## Target volume per atom of Ga4SeS3 (P3m1) and the corresponding biaxial strain in the (0001) plane

The question is at which biaxial strain in the (0001) plane the volume per atom of Ga4SeS3 (P3m1) comes to 21.67 Å³, within 0.04 Å³. It was answered by calculations with PBE+D3(BJ) using VASP 6.6.1. No settings other than -2.4, -1.6, -0.8 and 0 % can be used in the calculations.

The search was begun at 0 %, where 22.21 Å³ was obtained.

Because stretching a crystal usually gives it more volume, a value that is too high indicates on which side the next setting should lie. Accordingly, -1.6 % was tried, with a result of 21.68 Å³. With this, the target was reached to within the tolerance after two runs in total.